The task is to pick from 12 crystals that contain arsenic the one whose estimated Vickers hardness comes within 0.1 GPa of 6.7 GPa. Calculations with PET-OMat-S+D3(BJ) in UPET are run for one candidate at a time. We start from what earlier calculations have already established, namely the volume per atom of each candidate, given in the table that follows.

| candidate | volume per atom (Å³) |
|---|---|
| AlGaIn3AsP4 (Cm) | 23.7 |
| GaIn4Sb3As2 (Cm) | 31.1 |
| AlGa4As5 (I-4) | 22.9 |
| Al2AsP (R3m) | 21.5 |
| In4As3P (R3m) | 27.8 |
| In4SbAsP2 (Pm) | 28.6 |
| Al2Ga4Sb3As3 (P3m1) | 25.8 |
| Al4AsP3 (R3m) | 20.9 |
| Al2InAsP2 (I-4m2) | 22.7 |
| Al4GaInSb2As4 (Cm) | 25.6 |
| In5AsP4 (I-4) | 26.1 |
| Ga2AsP (Pmn2_1) | 21.5 |

Earlier results for crystals that contain arsenic show that volume per atom and estimated Vickers hardness mostly move in opposite directions, so that a larger volume per atom tends to go with a smaller value of estimated Vickers hardness. We use this to guide the choice among the candidates. We start with Al2Ga4Sb3As3, for which the calculation gives 4.9 GPa. Since the result is too low, we choose Al4AsP3, whose volume per atom of 20.9 Å³ is smaller. The calculation gives 6.7 GPa. With this result the search ends, since the crystal matches the target of 6.7 GPa.